# Finding the uniaxial strain along z at which InP (zinc blende) reaches a set band gap

This search varies the uniaxial strain along z for InP (zinc blende). The target band gap is 0.28 eV, within 0.01 eV. Each run is a calculation with PBE in the unnamed code. Runs are possible only at -3, -2.5, -2, -1.5, -1, -0.5, 0, +0.5, +1, +1.5, +2, +2.5 and +3 %.

Start at 0 %. The run gives 0.44 eV. Above the target. One point gives no direction. Second run at -3 %: 0.52 eV. The step made things worse. At +1 %, on the other side, the run gives 0.37 eV.

A straight line through the last two runs reaches the target at about +3.40 %. The nearest available setting is +3 %. It gives 0.23 eV. Drawing a straight line through the last two results points to about +2.29 %. The next run is at +2.5 %, the nearest possible. It gives 0.27 eV. This is close enough. The search stops.

The table gives every run in sequence.

```
strain (%)  band gap (eV)
0                    0.44
-3                   0.52
1                    0.37
3                    0.23
2.5                  0.27
```